Among 11 crystals of space group P-4m2, we look for one whose elastic constant C44 equals 40.91 GPa within 2.00 GPa. VASP 6.6.1 calculates the elastic constant C44 at the r2SCAN level for one candidate at a time. The table below lists the volume per atom of each candidate from earlier calculations.

| candidate | volume per atom (Å³) |
|---|---|
| GaBP2 | 15.65 |
| HgCdTe2 | 35.41 |
| AlGaIn2As4 | 25.51 |
| AlInBi2 | 35.23 |
| In2BiP | 31.64 |
| GaAgSe2 | 24.81 |
| TlCuTe2 | 31.53 |
| Si3Ge | 20.74 |
| In4Sb3P | 32.66 |
| SiGe2Sn | 24.83 |
| SiGe2Pb | 26.01 |

Within crystals of space group P-4m2, a larger volume per atom mostly means a lower elastic constant C44, as earlier results show. This trend steers the selection.

Starting with SiGe2Sn, we obtain 56.94 GPa. That is too high, so the next candidate has a larger volume per atom: SiGe2Pb, at 26.01 Å³. It gives 41.58 GPa. That value meets the target, which identifies this crystal and ends the search.